Control of the volume per atom of BaSrZrHfO6 (R-3m) by strain along [1-100] under uniaxial stress

We sought the strain along [1-100] under uniaxial stress at which the volume per atom of BaSrZrHfO6 (R-3m) reaches 14.106 Å³, within 0.010 Å³, using PBEsol calculations in VASP. Runs can be performed at -2, -1, 0, +1 and +2 %, and at no other setting.

A first calculation at 0 % yielded 14.239 Å³. So far the result is too high. It is known that stretching a crystal usually gives it more volume. The search therefore moves to -1 %. There the value is 14.172 Å³. Drawing a straight line through the last two results gives about -2.0 % for the target. The closest setting available, -2 %, gave 14.106 Å³. This lies within the tolerance of the target value. No further runs are needed.